This search looks for the strain along [0001] under uniaxial stress at which Ga3InSeS3 (P3m1) has a density of 4.24 g/cm³, within 0.01 g/cm³. Each run uses optB88-vdW in SIESTA 5.4.2. Runs are available only at -3, -2, -1 and 0 %.

The first run, at 0 %, gives 4.21 g/cm³.

So far the result is too low. Because stretching a crystal usually lowers its density, the search moved to -2 %. That run gave 4.27 g/cm³.

A straight line through the last two results meets the target near -1.0 %. The run at -1 % gives 4.24 g/cm³.

The search finished after three runs. The last result is within the tolerance.